### Finding the thickness of a film with (100) faces that gives WMo (Cmmm) a target surface energy

Here we search for the thickness of a film with (100) faces that brings the surface energy of WMo (Cmmm) to 4.392 J/m² within 0.005 J/m², using SevenNet-l3i5 in SevenNet 0.13.0. Our choice is restricted to 6.3, 7.8, 9.4 and 11 Å, because these are the only settings at which a run can be done.

Our first calculation is at 7.8 Å. It gives 4.239 J/m². Since the result is too low and one run gives no direction, we add a run at 11 Å. It gives 4.402 J/m². The target is bracketed by 7.8 Å and 11 Å. A run at 9.4 Å, between the two, gives 4.390 J/m². This matches the target of 4.392 J/m² within the tolerance, so the search stops after three runs.